Among 13 crystals of space group P6_3mc, a crystal with a bulk modulus of 211.2 GPa (tolerance 7.0 GPa) is sought. Each candidate is calculated separately with PET-MAD-S 1.6 in UPET.

For each candidate, the volume per atom from earlier calculations is as follows.

```json
[
  {"candidate": "WSiC2", "volume per atom (Å³)": 11.39},
  {"candidate": "ZnTlGe", "volume per atom (Å³)": 25.39},
  {"candidate": "BeAgSb", "volume per atom (Å³)": 19.93},
  {"candidate": "LaTeF", "volume per atom (Å³)": 28.19},
  {"candidate": "NaSnP", "volume per atom (Å³)": 25.23},
  {"candidate": "TiSi2C3", "volume per atom (Å³)": 11.23},
  {"candidate": "NaCdP", "volume per atom (Å³)": 25.26},
  {"candidate": "TiNbAlC", "volume per atom (Å³)": 14.11},
  {"candidate": "K6ZnTe4", "volume per atom (Å³)": 38.80},
  {"candidate": "KNaAu4", "volume per atom (Å³)": 21.65},
  {"candidate": "Ge3Pb", "volume per atom (Å³)": 27.61},
  {"candidate": "HgZnTe2", "volume per atom (Å³)": 31.91},
  {"candidate": "HfSiC2", "volume per atom (Å³)": 13.11}
]
```

Among crystals of space group P6_3mc, a larger volume per atom has mostly gone with a lower bulk modulus in earlier results. The next candidate is chosen on this basis. Candidate 1: WSiC2. Calculated bulk modulus: 240.3 GPa. Above target. Selecting a larger volume per atom: TiNbAlC, volume per atom 14.11 Å³, result 154.9 GPa. Linear estimate: target at volume per atom ≈ 12.32 Å³. Nearest remaining candidate: HfSiC2, volume per atom 13.11 Å³. Result: 160.8 GPa. Search terminated without result. From the results so far and the search rule, the sought crystal should have a volume per atom between 11.39 Å³ and 13.11 Å³. None of the untried candidates falls in this interval. Closest value obtained: 240.3 GPa, for WSiC2.